Here is the search for a minimum direct gap of 7.38 eV, within 0.20 eV, among 11 crystals that contain sodium. Each candidate was calculated in turn with GLLB-SC in GPAW 26.7.0. The crystal structures were relaxed with r2SCAN before these calculations. The mean atomic mass was already known for every candidate, as listed below.

| candidate | structure | mean atomic mass (u) |
|---|---|---|
| NaCNO | R3m | 16 |
| NaTaO3 | Pnma | 50 |
| NaNbO3 | R-3 | 33 |
| NaBr | Cmcm | 51 |
| NaIO4 | I4_1/a | 36 |
| NaPO3 | R-3c | 20 |
| NaCl | rock salt | 29 |
| Na2ZnSiO4 | Pc | 25 |
| NaI | rock salt | 75 |
| NaAuBr2 | R-3m | 95 |
| NaNbN2 | R-3m | 36 |

Among crystals that contain sodium, a higher mean atomic mass has mostly gone with a smaller minimum direct gap in earlier results. That steered which candidate I picked next. NaTaO3 came first and gave 4.65 eV. To bring the value up, I chose NaPO3, with a lower mean atomic mass of 20 u, and it gave 7.35 eV. Since this is within the tolerance, this crystal is the answer, found after two runs.